In this example, runs with G0W0@PBE in VASP 6.6.1 are made at different settings of biaxial strain in the (110) plane until the minimum direct gap of BaS (rock salt) lies within 0.01 eV of 3.42 eV. All calculations used structures previously relaxed with PBEsol. Only the settings -2.4, -1.6, -0.8 and 0 % can be computed.

Starting at 0 %, the calculation gives 3.53 eV. An extreme setting was used first, and the value it produced is above the target. Because no setting lies further out, the search proceeds inward to −1.6 %, which gives 3.42 eV. The run at −1.6 % gives 3.42 eV, close enough to 3.42 eV. The search ends here after two runs.